Crystals of three elements screened for a prescribed band gap

The aim is to identify which of 13 crystals of three elements has a band gap of 0.36 eV within 0.08 eV. Candidates are calculated one after another with r2SCAN+D3(BJ) in VASP. Relaxed structures from PBE served as input for the calculations reported here.

The following table gives the known mean atomic mass of every candidate.

| candidate | mean atomic mass (u) |
|---|---|
| GaInSb2 (R3m) | 107.0 |
| MgZn4S5 (R3m) | 44.6 |
| InBSb2 (R3m) | 92.3 |
| In2AsP (Pmm2) | 83.9 |
| Al2Ga3P5 (R3m) | 41.8 |
| BaSnO3 (cubic perovskite) | 60.8 |
| Ga5AsP4 (Cm) | 54.7 |
| GaInO3 (R3c) | 46.5 |
| ZnCd3O4 (P-43m) | 58.3 |
| CdAuSb (half-Heusler) | 143.7 |
| ZnCdSe2 (P3m1) | 83.9 |
| CuAgCl2 (P4/mmm) | 60.6 |
| Cd4PbSe5 (Imm2) | 105.2 |

In earlier results for crystals of three elements, the band gap is mostly smaller when the mean atomic mass is higher. The selection of candidates is based on this.

The first candidate is InBSb2, for which a band gap of 0.00 eV is obtained.

This result is below the target, so a crystal with a lower mean atomic mass is taken next: In2AsP, whose mean atomic mass is 83.9 u. It gives 0.32 eV.

The search ends here, since this crystal reaches the target of 0.36 eV within the tolerance after two runs.